The goal is to find the biaxial strain in the (010) plane that gives WGeO4 (Pnna) a strain normal to the plane of 0.388 %, within 0.050 %. Calculations with PBE in CP2K 2026.2 are used for this. Runs are possible only at the following settings: -1, -0.5, +0.5 and +1 %.

I started at -1 %. This gives 0.480 %. So far the result is too high. Since a crystal that is stretched in a plane usually gets thinner across it, the next setting should be +0.5 %. The run with +0.5 % gives -0.270 %. The runs at -1 % and +0.5 % enclose the target. The setting -0.5 % lies between them. There the result is 0.248 %. The settings -1 % and -0.5 % are neighbours. The target of 0.388 % lies between their results. Neither result is within the tolerance. The closest one is -1 %, with 0.480 %. A straight line between the two results reaches the target at about -0.80 %.